The task is to pick from 9 crystals of space group Pmmm the one whose maximum atomic spin moment is 4.2 μB, to within 0.1 μB. Each candidate in turn is calculated with PBEsol, using FLEUR. The geometries come from an earlier relaxation with LDA.

The density of states near the Fermi level of every candidate is known from earlier calculations. The table lists them.

| candidate | DOS within 0.2 eV of the Fermi level (states/eV per atom) |
|---|---|
| Fe2Ni2Pd3Rh | 0.75 |
| Fe2CoNi2Pd3 | 0.59 |
| Mn2FeAuO4 | 0.77 |
| Fe2Ni2Pd3Ir | 0.92 |
| TiMn2AuO4 | 0.21 |
| Co4Ni3Cu | 1.14 |
| Fe2CoNi | 1.45 |
| CoNi4PdPt2 | 1.35 |
| CoNi4Pt2Ru | 1.47 |

Among crystals of space group Pmmm, those with a higher density of states near the Fermi level mostly have a smaller maximum atomic spin moment, according to earlier results. The search follows this.

First comes CoNi4Pt2Ru, with a result of 1.7 μB. The value is too low. Next comes TiMn2AuO4, whose density of states near the Fermi level is lower, at 0.21 states/eV per atom. It gives 4.2 μB. So this crystal is the one. The search took two runs.